Sought: the biaxial strain in the (11-20) plane that gives GaAlN2 (P3m1) an electronic permittivity of 5.08 ± 0.01. Method: PBEsol. Program: VASP. Calculations are available only at -1, 0, +1 and +2 %.

An initial calculation at 0 % gives 5.13.

This is too high. The direction of the dependence is not yet known, so a second run is made at -1 %. It gives 5.08. The deviation from the target 5.08 is within the tolerance, so the search stops here.